We have 17 crystals that contain cadmium and want one whose effective electron mass is 0.28 mₑ, give or take 0.02 mₑ. The effective electron mass is calculated with r2SCAN in the unnamed plane-wave code, one candidate at a time. The crystal structures were relaxed beforehand with PBE. Here is the minimum direct gap of every candidate, as found in earlier calculations.

| candidate | structure | minimum direct gap (eV) |
|---|---|---|
| Zn3CdSe2S2 | P3m1 | 1.217 |
| Zn3CdO4 | Pm | 0.724 |
| ZnCd4Te5 | Imm2 | 1.126 |
| Zn2Ga2CdO6 | R3m | 0.747 |
| Ga2CdSe4 | I-4 | 1.803 |
| Cd5Se2S3 | Cm | 1.192 |
| ScInCdO4 | R3m | 1.642 |
| Ga2CdTe4 | I-4 | 1.478 |
| Cd4SiGeO8 | I-4 | 1.867 |
| MgZn4CdO6 | Cm | 1.223 |
| BaCdSeO | Pm | 0.729 |
| Zn3CdHgSe5 | Imm2 | 0.836 |
| ZnCdGe2O4 | Cm | 1.659 |
| MgZnCdO3 | P3m1 | 1.568 |
| Cd5Te4Se | R3m | 0.785 |
| Cd2HgTe2Se | Imm2 | 0.357 |
| CdRh2O4 | spinel | 1.210 |

For crystals that contain cadmium, past results suggest that a larger effective electron mass usually comes with a larger minimum direct gap. We pick candidates with that in mind.

The first candidate is Cd5Te4Se, and it gives 0.09 mₑ.

Too low. Going to a larger minimum direct gap, we tried ZnCd4Te5 (1.126 eV) and got 0.09 mₑ.

The result is below the target, so the next pick has a larger minimum direct gap. That is Ga2CdTe4, with 1.478 eV, and it gives 0.14 mₑ.

To bring the value up to the target, we chose a crystal with a larger minimum direct gap, namely ZnCdGe2O4 at 1.659 eV. The result is 1.07 mₑ.

The straight line through the last two results reaches the target at a minimum direct gap of about 1.505 eV, so MgZnCdO3, with 1.568 eV, is next. It comes out at 0.23 mₑ.

From the last two points, a straight line suggests a minimum direct gap of about 1.573 eV. We picked ScInCdO4, the closest remaining candidate at 1.642 eV, and got 0.27 mₑ.

That matches the target of 0.28 mₑ, so this crystal is our answer and the search is done.